### Looking through crystals of space group P3m1 that contain nitrogen for a set elastic constant C44

Among 11 crystals of space group P3m1 that contain nitrogen, we look for an elastic constant C44 of 58.28 GPa, within 3.00 GPa. Calculations with PET-MAD-S 1.6 in UPET handle one candidate at a time.

The volume per atom of every candidate is known from previous calculations. Here they are.

\begin{tabular}{lr}
\hline
candidate & volume per atom (Å³) \\
\hline
Ga6SbAs3N2 & 19.659 \\
AlGa2N3 & 11.064 \\
AlGa5As2N4 & 14.534 \\
AlGaB2N4 & 8.395 \\
Ti3Al2RuN2 & 13.015 \\
ScAl4InN6 & 11.887 \\
TaAl2WN4 & 11.407 \\
Al6SbAs3N2 & 19.186 \\
AlGa4InN6 & 11.871 \\
In6SbAs3N2 & 24.609 \\
AlGa5P2N4 & 13.833 \\
\hline
\end{tabular}

Past calculations on crystals of space group P3m1 that contain nitrogen point to a trend. A larger volume per atom mostly comes with a lower elastic constant C44. This guides the choice of candidates.

The first calculation is for ScAl4InN6. It yields 68.38 GPa. This is above the target. A candidate with a larger volume per atom should help, and Ti3Al2RuN2 has one, at 13.015 Å³. Its result is 120.21 GPa. The guide misleads here. The result for Ti3Al2RuN2 moved away from the target, showing that the volume per atom is not everything. We keep going. With the result too high, the search moves to Ga6SbAs3N2, whose volume per atom of 19.659 Å³ is larger, and obtains 35.86 GPa. By a linear estimate, the target sits at a volume per atom of about 17.893 Å³. The best match left is Al6SbAs3N2, whose volume per atom is 19.186 Å³. The calculation gives 38.00 GPa. That is too low, so the next candidate should have a smaller volume per atom. The choice is AlGa5As2N4, whose volume per atom is 14.534 Å³. It gives 56.42 GPa. This crystal matches 58.28 GPa closely enough. The search is over.